The target is a maximum zone-centre phonon frequency without LO shift of 386 cm⁻¹ ± 2 cm⁻¹ for SiGeSn2 (P3m1). The pressure is varied and each setting is evaluated with GFN1-xTB in tblite. Calculations are available only at the following settings: 0, 1.5, 3 and 4.5 GPa.

The search starts at 0 GPa, giving 354 cm⁻¹.

With the first result, obtained at the end of the range, lying below the target, the remaining candidates all lie on one side. 3 GPa follows and yields 376 cm⁻¹.

A straight line through the last two runs reaches the target at about 4.4 GPa. The nearest available setting, 4.5 GPa, gives 387 cm⁻¹.

As this is within tolerance of the target value, no further runs are needed.